A hunt through crystals of space group R3m that contain bromine for a given density

Which of 16 crystals of space group R3m that contain bromine has a density of 5.061 g/cm³, within 0.100 g/cm³? We calculate the density of one candidate at a time with PBEsol in VASP 6.6.1.

For each candidate, the table lists the mean atomic mass, which is known beforehand.

| candidate | mean atomic mass (u) |
|---|---|
| K2WI3Br3 | 98.05 |
| NaBrO3 | 30.18 |
| Rb2IBrO6 | 47.37 |
| Rb2TeBr3Cl3 | 71.62 |
| In2BrN | 80.89 |
| K2SI3Br3 | 81.19 |
| Cs2WI3Br3 | 118.90 |
| CsRbSI3Br3 | 96.76 |
| MgHgAsBr | 94.93 |
| CuAgBr2 | 82.81 |
| Cu2SeBr | 71.49 |
| MgHgPBr | 83.94 |
| MgHgSbBr | 106.64 |
| LiTlIBr | 104.53 |
| K2BrClO6 | 28.95 |
| LiBrO3 | 26.97 |

In earlier results for crystals of space group R3m that contain bromine, candidates whose mean atomic mass is higher mostly have a density that is higher. This guides which one the search tries.

The first candidate is CsRbSI3Br3, and its density comes out at 4.533 g/cm³.

The result falls short. The next candidate, MgHgSbBr, has a higher mean atomic mass of 106.64 u and yields 5.092 g/cm³.

This is the crystal the search is after, found after two runs.